Finding a crystal with a given Debye temperature among crystals that contain magnesium

Target Debye temperature 346.6 K, tolerance 20.0 K, among 10 crystals that contain magnesium. Calculations one candidate at a time, PBEsol in Quantum ESPRESSO 7.5.

Volume per atom of each candidate, from earlier calculations:

| candidate | structure | volume per atom (Å³) |
|---|---|---|
| CaMgS2 | P4/mmm | 20.078 |
| MgHgSe2 | R3m | 27.485 |
| KMgH3 | cubic perovskite | 12.506 |
| MgZn2CdS4 | P3m1 | 21.343 |
| Mg2HgS3 | P3m1 | 23.475 |
| MgZnSe2 | P3m1 | 24.185 |
| Mg2TeSe | Cm | 29.572 |
| MgSiAs2 | I-42d | 23.384 |
| K2MgH4 | I4/mmm | 15.118 |
| LiMgP | half-Heusler | 17.724 |

Earlier results for crystals that contain magnesium show that a larger volume per atom mostly goes with a lower Debye temperature. This guides the choice of the next candidate.

First candidate: Mg2HgS3, with a Debye temperature of 237.6 K. Since the value is below the target, CaMgS2 follows, with its smaller volume per atom of 20.078 Å³. It gives 503.0 K. The last two results, joined by a straight line, place the target near a volume per atom of 22.080 Å³. Of the remaining candidates, MgZn2CdS4 (21.343 Å³) is closest. Result 291.9 K. Search ended without a match after three runs. From the results so far and the search rule, the wanted crystal should have a volume per atom between 20.078 Å³ and 21.343 Å³, but no untried candidate falls in that range. Closest result: MgZn2CdS4, at 291.9 K.